Matching a prescribed Fermi velocity within a set of crystals that contain lanthanum

I want to find, among 11 crystals that contain lanthanum, one with a Fermi velocity of 6.5 ×10⁵ m/s, within 0.1 ×10⁵ m/s. I compute the candidates one after another with WC in GPAW.

I use the known mean atomic mass of each candidate, given in this table:

| candidate | structure | mean atomic mass (u) |
|---|---|---|
| LaPbBi2 | P4/mmm | 191 |
| LaZn | CsCl type | 102 |
| LaS | rock salt | 85 |
| LaCu2 | P6/mmm | 89 |
| LaAlGa | P-6m2 | 79 |
| Li3La | Fm-3m | 40 |
| LaH2 | fluorite | 47 |
| LaO | rock salt | 77 |
| LaAu3 | Fm-3m | 182 |
| LaTe | rock salt | 133 |
| LaMg | CsCl type | 82 |

In earlier results for crystals that contain lanthanum, the ones with a higher mean atomic mass have mostly shown a higher Fermi velocity. This guides which candidate I try next.

Run 1: Li3La, with a Fermi velocity of 2.0 ×10⁵ m/s.

Since the result falls short of the target, I choose LaAu3, with a higher mean atomic mass of 182 u. It yields 7.2 ×10⁵ m/s.

The value is above the target. I move to LaTe, whose mean atomic mass is lower (133 u), and obtain 6.5 ×10⁵ m/s.

With this crystal the target is met, and I end the search after three runs.